The target is a maximum zone-centre phonon frequency without LO shift of 494.00 cm⁻¹ ± 3.00 cm⁻¹ for Si3Ge3Sn2 (P3m1). The pressure is varied, and each setting is evaluated with PET-OMAD-S in UPET 0.3.1. Runs can be carried out at 0, 2, 4 and 8 GPa and at no other settings.

The search was started at 0 GPa, where a value of 428.64 cm⁻¹ was obtained. A value that was too low was obtained with the first run, which used an extreme setting. Settings on one side only are left to be tried. 2 GPa was run next and yielded 447.64 cm⁻¹. A straight line through the last two runs reaches the target at about 6.9 GPa. The nearest available setting, 8 GPa, gave 494.77 cm⁻¹. With this result inside the tolerance, the search was concluded after three runs.